The goal is the share of Mg replaced by Ca that brings the volume per atom of MgCl2 (CdI2 type) to 23.6 Å³, within 0.3 Å³. We calculate with PBE+D3(BJ) in the unnamed code. The data set contains runs at 0, 25, 50, 75 and 100 % only.

We start at 75 % and obtain 26.2 Å³. That is too high, and one run does not show which way to go, so a second run follows at 25 %. It gives 23.5 Å³. The result is close enough to the target, and no further run is needed.